The task is to find which of 13 crystals that contain osmium has a Debye temperature of 436.28 K, within 10.00 K. For this, the Debye temperature of one candidate after another is calculated with PET-OMat-S, using UPET 0.3.1. The table below gives the mean nearest-neighbour distance for each candidate, as obtained in earlier calculations.

| candidate | structure | mean nearest-neighbour distance (Å) |
|---|---|---|
| Ru3OsP8 | C2/m | 2.2909 |
| Ru3OsSb8 | C2/m | 2.6538 |
| OsO3 | ReO3 type | 1.8862 |
| OsAsP | P2_12_12 | 2.3915 |
| Al8FeRuOs2 | Pm | 2.5668 |
| Al4FeOs | Pmc2_1 | 2.5406 |
| MgOsO3 | R-3 | 2.0048 |
| RuOs3P8 | C2/m | 2.2954 |
| CrOsW2O12 | Imm2 | 1.8769 |
| CsOs2S6 | Fd-3m | 2.4892 |
| ThOs2 | cubic Laves | 2.8909 |
| MnGaPtOs | R3m | 2.6511 |
| Ti8Mn4BeOs3 | Pm-3m | 2.6167 |

The choice of candidates can be guided by earlier results for crystals that contain osmium. In those, the Debye temperature was mostly lower when the mean nearest-neighbour distance was larger.

First, ThOs2 is calculated, and a value of 131.44 K is found. The result lies below the target. For this reason Ru3OsP8 is taken next, as its mean nearest-neighbour distance is smaller (2.2909 Å). A value of 589.44 K is obtained. If a straight line is drawn through the last two results, the target is expected at a mean nearest-neighbour distance of about 2.4915 Å. The closest candidate left is CsOs2S6 (2.4892 Å), for which 281.63 K is obtained. By a linear estimate through the last two points, a mean nearest-neighbour distance of about 2.3896 Å would be needed. Of the candidates not yet calculated, OsAsP comes nearest, at 2.3915 Å, and its result is 439.69 K. With this crystal the target is reached, so no further candidates need to be calculated.